The question is which biaxial strain in the (0001) plane brings the in-plane stress of Mo2TeSe3 (P3m1) to -5.105 GPa, within 0.500 GPa. Each run uses PBE+D3(BJ) in GPAW 26.7.0. Runs can be made at -2.4, -1.2, +1.2 and +2.4 % and at no other settings.

Starting at -1.2 % gives -2.569 GPa. The current value is too high. As more stretching needs more tensile stress, the search steps to -2.4 % and obtains -5.392 GPa. That is close enough to -5.105 GPa, within tolerance, so no further run is made.